## The minimum direct gap of sheets that contain chlorine and a search for a chosen value

In this part I wanted to find out which of 10 sheets that contain chlorine has a minimum direct gap of 3.800 eV, within 0.100 eV. I calculated the minimum direct gap for one candidate at a time with rev-vdW-DF2 in Quantum ESPRESSO 7.5.

I started from earlier calculations of the mean nearest-neighbour distance, which I collected for all candidates in this table:

| candidate | form | mean nearest-neighbour distance (Å) |
|---|---|---|
| CdSiCl6 | single layer | 2.293 |
| CdCl2 | single layer | 2.660 |
| CaCl2 | 2 layers | 2.743 |
| ZrNCl | 2 layers | 2.340 |
| PbCl2 | parallel, Cl over Cl | 2.924 |
| TiPbCl6 | single layer | 2.419 |
| MgCl2 | 4 layers | 2.514 |
| ZnGeCl6 | 2 layers | 2.345 |
| AgPb4ClO4 | single layer | 2.311 |
| Ge2NCl | single layer | 2.150 |

For sheets that contain chlorine, earlier results suggest that the minimum direct gap is mostly larger when the mean nearest-neighbour distance is larger. I used this rule to pick candidates.

1. My first calculation was for ZrNCl, with a result of 2.111 eV.
2. Because the result was too low, I looked for a larger mean nearest-neighbour distance and chose CdCl2 at 2.660 Å. I got 3.794 eV.

I found that CdCl2 reaches 3.794 eV, which meets the target, so the search ended here after two runs.